Goal: a formation energy of 0.406 eV/atom, with a tolerance of 0.050 eV/atom. Candidates: 8 crystals of space group P6/mmm that contain phosphorus. Method: PBEsol in VASP, one crystal per run. Earlier calculations give the volume per atom of each candidate:

| candidate | volume per atom (Å³) |
|---|---|
| ScP2 | 16.2 |
| ErP2 | 17.7 |
| NbP2 | 14.3 |
| HfP2 | 15.6 |
| MoP2 | 13.5 |
| YP2 | 18.1 |
| ZrP2 | 15.9 |
| CrP2 | 12.5 |

Among crystals of space group P6/mmm that contain phosphorus, those with a larger volume per atom mostly have a lower formation energy, according to earlier results. The choice follows that.

To begin, YP2 was calculated. It gives −0.819 eV/atom.

To bring the value up, the next candidate has a smaller volume per atom: CrP2 (12.5 Å³). It returns 0.408 eV/atom.

This is the crystal that was looked for.